# Tuning the mean nearest-neighbour distance of Si3N4 (P6_3/m) by biaxial strain in the (0001) plane

For Si3N4 (P6_3/m), the question is which biaxial strain in the (0001) plane gives a mean nearest-neighbour distance of 1.7609 Å, with a tolerance of 0.0010 Å. The runs use PBEsol in VASP. Calculations are available only at 0, +1.2, +2.4 and +3.6 %.

A first run at 0 % yields 1.7365 Å.
So far the value is too low. It is known that stretching a crystal usually moves its atoms apart, and this points to +1.2 % as the next setting. The calculation there gives 1.7466 Å.
By a linear estimate from the last two runs, the target lies at about +2.9 %. The closest setting that can be used is +2.4 %, and it gives 1.7539 Å.
The last two runs, joined by a straight line, point to about +3.6 %. The nearest setting on offer is +3.6 %. It gives 1.7612 Å.
The result is within the tolerance, and with that the search is complete after four runs.